### Which biaxial strain in the (100) plane gives MgZnSe2 (P-4m2) the right mean nearest-neighbour distance

Here we're looking for the biaxial strain in the (100) plane that gives MgZnSe2 (P-4m2) a mean nearest-neighbour distance of 2.5288 Å, within 0.0007 Å. The calculations are done with PBE in VASP 6.6.1. Keep in mind that the choices are -0.5, 0, +0.5 and +1 %. We can't do a run at any other setting.

The first run, at 0 %, gives 2.5211 Å.

The value so far is too low, and we know that stretching a crystal usually moves its atoms apart. That points us to +1 %, which gives 2.5288 Å. That lands inside the tolerance around the target of 2.5288 Å, so we stop.